Search over share of Si replaced by Sn for the target density of SiGe (wurtzite)

For SiGe (wurtzite), we vary the share of Si replaced by Sn and calculate the density with PBEsol in the unnamed code until it meets 4.9 g/cm³, within 0.1 g/cm³. The search is limited to the settings 0, 33.3, 50, 83.3 and 100 %.

Starting at 0 %, the calculation gives 3.9 g/cm³. The first run uses a setting at the end of the available range and gives a value that is too low. Only settings on one side remain, so the next run uses 50 %, which gives 4.9 g/cm³. That is within the tolerance, which ends the search after two runs.